At what thickness of a film with (11-20) faces does the band gap of ZnCdO2 (R3m) come to 1.028 eV, within 0.020 eV? This is settled by calculations with Quantum ESPRESSO 7.5 using LDA. Calculations are available only at 5, 6.6, 8.3 and 10 Å, so the answer has to be drawn from these settings.

A calculation at 10 Å provides the starting value of 0.656 eV. A value that is too low at the very end of the range leaves only the settings on one side to be tried, and the search accordingly moved to 6.6 Å, where the result was 0.865 eV. Since the change so far is in the right sense but too small, the calculation is repeated further along at 5 Å and yields 1.022 eV. The result is therefore close enough to the target, and the search concluded after three runs.